At which biaxial strain in the (010) plane does the density of WMo (Cmmm) reach 14.833 g/cm³, to within 0.030 g/cm³? Calculations with EAM in LAMMPS answer the question. The available runs cover -2, -1, 0, +1 and +2 % and nothing in between.

The first run, at 0 %, gives 14.661 g/cm³. It is known that stretching a crystal usually lowers its density. With the current value too low, the search moves to -1 % and obtains 14.834 g/cm³. This lies close enough to the target to end the search.